## Selecting one of the films that contain lithium by its electron affinity

This search goes through 12 films that contain lithium to find an electron affinity of 2.89 eV within 0.09 eV. The calculations use HSE06@PBE in GPAW 26.7.0, one candidate at a time. Before these calculations, the structures were relaxed with PBE.

The band gap of each candidate is known from earlier calculations. The values are listed below.

| candidate | crystal structure | film | band gap (eV) |
|---|---|---|---|
| Li2PdO2(010) | Immm | 3.8 Å | 3.178 |
| Li5I3Cl2(110) | – | 11 Å, Cl at the surface | 3.772 |
| Li4BrCl3(10-10) | – | 14 Å, Br at the surface | 5.911 |
| Li3Al2GaO6(10-10) | P31m | 13.9 Å | 3.469 |
| LiI(110) | rock salt | 10.6 Å | 4.473 |
| LiGaAsI(11-20) | R3m | 6.2 Å | 1.605 |
| LiBO2(110) | I-42d | 6.0 Å | 6.965 |
| Li2AgSb(100) | Cmcm | 12.1 Å | 0.732 |
| Na3Li3Sb2(11-20) | P3m1 | 12.7 Å | 1.361 |
| LiGaS2(11-20) | R3m | 9.0 Å | 2.843 |
| CsLiBr2(100) | P4/nmm | 7.8 Å | 5.184 |
| LiSiNO(100) | Pca2_1 | 13.1 Å | 5.066 |

Earlier results for films that contain lithium show that those with a larger band gap mostly have a smaller electron affinity. This guides the choice among the candidates.

1. The first calculation, for Li5I3Cl2(110), gives 1.60 eV.
2. Too low a result calls for a smaller band gap. The candidate Na3Li3Sb2(11-20), at 1.361 eV, gives 2.64 eV.
3. A linear estimate gives a band gap of about 0.781 eV. Among the remaining candidates, Li2AgSb(100) comes closest at 0.732 eV. It gives 2.91 eV.

The result agrees with the target of 2.89 eV within the tolerance. This crystal is the one looked for.